Calculations with PBEsol in the unnamed code are used to find the uniaxial strain along z at which Ga2O3 (corundum) has an energy above the undeformed crystal of 5 meV/atom, within 1 meV/atom. The workflow accepts -3, -2.25, -1.5 and -0.75 % as settings and no others.

The first run, at -0.75 %, gives 1 meV/atom. It is known that the energy rises as the crystal is deformed further. As the value so far is too low, -1.5 % is the appropriate next setting. It yields 2 meV/atom. The result moved toward the target but fell short, so the next run is at -3 %, further on. It gives 10 meV/atom. Between -3 % and -1.5 % the result crosses the target, so -2.25 % is tried next and gives 5 meV/atom. This value is close enough to the target, and the search stops here.